## Step by step: choosing the biaxial strain in the (001) plane for a wanted volume per atom in PtSn4 (Ccce)

We searched for the biaxial strain in the (001) plane at which PtSn4 (Ccce) had a volume per atom of 23.146 Å³, allowing a deviation of 0.040 Å³. All runs used LDA in VASP. We could only run calculations at -1.5, -0.75, 0, +0.75 and +1.5 %, so we limited the search to these settings.

We started at 0 % and got 22.930 Å³. At this point the value was too low. We knew that stretching a crystal usually gives it more volume, so we chose +1.5 % as the next setting, on the side that this pointed to. It gave 23.355 Å³. The last two runs defined a straight line, which met the target at about +0.76 %. We chose +0.75 % as the nearest setting, and it gave 23.134 Å³. This met the target of 23.146 Å³ within the tolerance, so we stopped.